The question addressed here is at which pressure the density of MnGaPd2 (Heusler) reaches 9.7 g/cm³, within 0.1 g/cm³, and calculations with VASP 6.6.1 at the optB86b-vdW level are used to answer it. It should be kept in mind that the available settings are limited to 0, 5, 10 and 20 GPa.

Starting at 10 GPa, one obtains 10.2 g/cm³. The result so far was too high, and since pressure raises the density, the next run used 5 GPa, which gave 10.0 g/cm³. Drawing a straight line through the last two points suggests roughly -2.5 GPa, so the run is made at the nearest setting, 0 GPa, which yields 9.7 g/cm³. This value is within the tolerance of the target, so no further runs were needed, and the search was complete after three runs.